For SnS2 (single layer), what biaxial strain in its plane gives a film height of 2.87 Å within 0.01 Å? Calculations with PBEsol, done in Quantum ESPRESSO 7.5, will tell us. Runs were not possible at arbitrary settings. We could use 0, +1.5, +3 and +4.5 % and no others.

To start, we try 0 %, which gives 2.95 Å. We started at the edge of the range of settings. That result was too high, which left only the settings on one side as candidates. Of these, +1.5 % came next, with a result of 2.91 Å. Assuming the result changes linearly through the last two runs, the target lies at about +3.0 %. Using the nearest possible setting, +3 %, we obtain 2.87 Å. The result at +3 %, 2.87 Å, is within the tolerance, so we stop here.